The question is which biaxial strain in the (001) plane brings the minimum direct gap of In2SiGeO7 (Cm) to 4.54 eV within 0.01 eV. I calculate this with HSE06@PBE in GPAW. I used structures that had been relaxed beforehand with PBEsol. I can give results for -3, -2, -1 and 0 % only, since these are the settings at which runs are possible.

Starting at 0 %, I get 4.32 eV. The first run uses the setting at one end of the range and gives a value that is too low. Only settings on one side remain, so -1 % comes next. It gives 4.44 eV. From a straight line through the last two points, the target should lie at about -1.8 %. The closest setting I can use is -2 %, and it gives 4.54 eV. It meets the target of 4.54 eV within the tolerance, so I made no further runs.